This memo tracks a search through 14 films that contain titanium for a density of states near the Fermi level of 1.348 states/eV per atom, within 0.040 states/eV per atom. Each candidate is run separately with PBEsol in VASP.

Here is the mean nearest-neighbour distance of each candidate, taken from earlier calculations:

```
candidate        crystal structure                     film  mean nearest-neighbour distance (Å)
Ti2Al3Co5(110)                   –  10 Å, Ti at the surface                               2.4273
Ti2AlCu(001)                P2_1/m                   15.0 Å                               2.6138
TiTaCo2Si2(100)             Pmn2_1                    3.6 Å                               2.3108
TiPtSi2(100)                Pmn2_1                    8.0 Å                               2.4935
TiAl(110)                   P4/mmm                   11.9 Å                               2.7696
Ti3In(0001)               P6_3/mmc                    7.1 Å                               2.8473
Ti2V2CN(100)                  C2/m                   10.2 Å                               1.9868
ZrHf3Ti2N6(100)               C2/m                    9.4 Å                               2.1245
YTiGe(100)                  P4/nmm                    6.0 Å                               2.7322
Hf2Ti3N5(001)                 Immm                    7.6 Å                               2.0981
TiRu2(001)                I4_1/amd                   11.7 Å                               2.6176
Ti4AlSi3(100)                    –  13 Å, Al at the surface                               2.4702
TiTaSi2(11-20)                R-3m                    7.1 Å                               2.4912
TiCd(100)                   P4/nmm                    8.6 Å                               2.7616
```

Earlier work on films that contain titanium gives a useful rule of thumb: larger mean nearest-neighbour distance, mostly higher density of states near the Fermi level. That is what steers the next pick. Our first run is on TiPtSi2(100), which gives 0.482 states/eV per atom. We fell short, so the next pick has a larger mean nearest-neighbour distance. That is Ti3In(0001), with 2.8473 Å, giving 2.222 states/eV per atom. The straight line through the two most recent results hits the target at about 2.6696 Å in mean nearest-neighbour distance. Nearest remaining is TiRu2(001), at 2.6176 Å, giving 1.350 states/eV per atom. So this is the one, and the search ends here.